Aim: find which of 12 single layers reaches an electron affinity of 5.43 eV, give or take 0.07 eV. Method r2SCAN+D3(BJ), program GPAW, one crystal at a time. For each candidate the band gap is already known from earlier calculations, as follows.

```
candidate,band gap (eV)
GeSe2,0.202
Ga2In4TeSe5,1.524
GeI2,2.443
ZnI2,3.340
Sb6Te7Se2,0.916
GeS2,1.887
PtO2,2.075
Al2SeS,2.347
Bi3SbTe6,1.144
GaInS3,2.659
Sb2Te2Se,0.860
WS2,1.971
```

Among single layers, a larger band gap has mostly gone with a smaller electron affinity in earlier results, so I let the band gap guide my choice. I begin with Bi3SbTe6 and get 4.27 eV. Since the value is too low, I pick GeSe2, whose band gap is smaller at 0.202 eV. Result: 5.69 eV. Too high. I switch to a larger band gap, choosing Sb2Te2Se at 0.860 eV: 4.35 eV. Stopping the search. The rule I followed, together with the results so far, points to a band gap between 0.202 eV and 0.860 eV for the crystal I am after. I have no untried candidate in that window. Of everything I computed, GeSe2 came closest, at 5.69 eV.